At which biaxial strain in the (001) plane does the density of Ni2TeCS2 (P2_1) reach 5.548 g/cm³, within 0.007 g/cm³? Calculations with PBE in VASP answer this. Calculations are available only at -1, -0.5, 0, +0.5 and +1 %.

The first run, at 0 %, gives 5.594 g/cm³. +1 % comes next and gives 5.532 g/cm³. It was chosen because the value so far is too high and stretching a crystal usually lowers its density. The target lies between the results at 0 % and +1 %, so the next run is at +0.5 %, between them. It gives 5.565 g/cm³. The target of 5.548 g/cm³ falls between the results for the adjacent settings +0.5 % and +1 %, and neither is within the tolerance. Interpolation gives about +0.76 %. Of the settings available, +1 % is closest, with 5.532 g/cm³.